For BeSiP2 (R3m), the share of P replaced by As was sought at which the volume per atom equalled 18.812 Å³ to within 0.100 Å³. The runs used PBEsol in VASP. Runs were possible only at the following settings: 0, 25, 75 and 100 %.

At 0 %, the first run gave 16.453 Å³. A value that was too low came from the first run, which had used the setting at the end of the range. The search therefore continued with 25 % on the only side left, and this run gave 16.963 Å³.

The last step had gone the right way but not far enough, so the next run was made at 75 %, further on. It gave 18.146 Å³. The change was in the right direction but too small. A run further on, at 100 %, gave 18.810 Å³. The target was reached at 100 %, with 18.810 Å³, after four runs.

All runs were recorded in the following table in the sequence in which they were made.

```
share replaced (%)  volume per atom (Å³)
0                                 16.453
25                                16.963
75                                18.146
100                               18.810
```